Using PBEsol in VASP, we look for the biaxial strain in the (010) plane that brings the minimum direct gap of LaGaO3 (Imma) to 3.73 eV, with a tolerance of 0.01 eV. The available settings are limited to -2.4, -1.6, -0.8 and 0 %.

Starting at 0 %, the result is 3.61 eV.

The value from the first run, made at one end of the range of settings, is too low. The remaining candidates all lie on one side of it. Taking -1.6 % next, we get 3.70 eV.

From a straight line through the previous two runs, the estimate is about -2.13 %. The next run is at -2.4 %, as near to it as we can get, giving 3.73 eV.

That is within the tolerance, so the search ends here.